Tuning the volume per atom of AlB3N4 (R3m) by pressure

The aim was to find the pressure at which AlB3N4 (R3m) has a volume per atom of 6.989 Å³, to within 0.005 Å³, using MACE-MPA-0 calculations in MACE. Calculations are available only at 0, 1.5, 3 and 4.5 GPa, so the answer is limited to these settings.

We started at 0 GPa, which gives 7.092 Å³.

The value so far is too high, and since pressure lowers the volume per atom, the next run moved to 1.5 GPa, which gave 7.057 Å³.

By a linear estimate from the last two results the target lies near 4.4 GPa, so the next run was at 4.5 GPa, the closest available, giving 6.988 Å³.

That is close enough to the target, 6.989 Å³, and the search stops here after three runs.

The table below lists all runs described above, in the order in which they were made.

```json
[
  {"pressure (GPa)": 0, "volume per atom (Å³)": 7.092},
  {"pressure (GPa)": 1.5, "volume per atom (Å³)": 7.057},
  {"pressure (GPa)": 4.5, "volume per atom (Å³)": 6.988}
]
```